At which share of Te replaced by S does ZnCd2Te3 (C2) reach a Poisson's ratio of 0.334, within 0.001? We answer this with PBEsol calculations in the unnamed code. The available settings are 0, 16.7, 50 and 83.3 %, and runs are limited to these.

Starting at 50 %, the calculation yields 0.344. Too high so far. To find the right direction, a second run at 16.7 % is made, giving 0.334. This lies within the tolerance of the target, so the search ends after two runs.